# In search of the right pressure: the density of ZrSnPb2O6 (Fm-3m)

Calculations with AM05, performed in VASP 6.6.1, are used to locate the pressure at which ZrSnPb2O6 (Fm-3m) has a density of 8.773 g/cm³, within 0.020 g/cm³. Within this study, a crystal can be computed at 0, 2.5, 5 and 7.5 GPa only.

Starting at 5 GPa gives a value of 8.894 g/cm³.

It is well established that pressure raises the density. As the current result was too high, the setting 0 GPa was the sensible next choice, and it returned 8.648 g/cm³.

A straight line through the previous two results meets the target at approximately 2.5 GPa. Running at the nearest available setting, 2.5 GPa, gives 8.774 g/cm³.

The result falls within the tolerance, which concludes the search.